**Which strain along [1-100] under uniaxial stress brings Mg2GaNi3 (R-3m) to the wanted density?**

Our target is a density of 6.20 g/cm³ for Mg2GaNi3 (R-3m), within 0.01 g/cm³. We vary the strain along [1-100] under uniaxial stress and calculate each setting with LDA in SIESTA. We restrict the search to 0, +1.5, +3 and +4.5 %, since the setup allows runs at these settings only.

We begin with a run at 0 %, which gives 6.25 g/cm³. The result so far is too high. Since stretching a crystal usually lowers its density, the search moves to +3 %, which gives 6.15 g/cm³.

A straight line through the last two runs reaches the target at about +1.5 %. The nearest available setting is +1.5 %, and it gives 6.20 g/cm³. The value is close enough to 6.20 g/cm³, so no further runs follow.